**RuSe2 (Pa-3): finding the share of Ru replaced by Ir that gives the wanted volume per atom**

To find the share of Ru replaced by Ir at which the volume per atom of RuSe2 (Pa-3) comes to 17.90 Å³, give or take 0.03 Å³, I did a series of LDA runs in SIESTA. The only settings available for runs are 0, 25, 50, 75 and 100 %.

The first run, at 0 %, gives 17.42 Å³. The next run uses 25 % and gives 17.51 Å³. I chose it because the first run, made at the extreme setting, gave a result that was too low, so only settings on one side were left. Not far enough yet, so the next run is further along at 50 %, which gives 17.70 Å³. The linear estimate from the last two points is about 76 %. I ran the closest available setting, 75 %, and got 17.91 Å³. The target of 17.90 Å³ is met within the tolerance, and the search stops.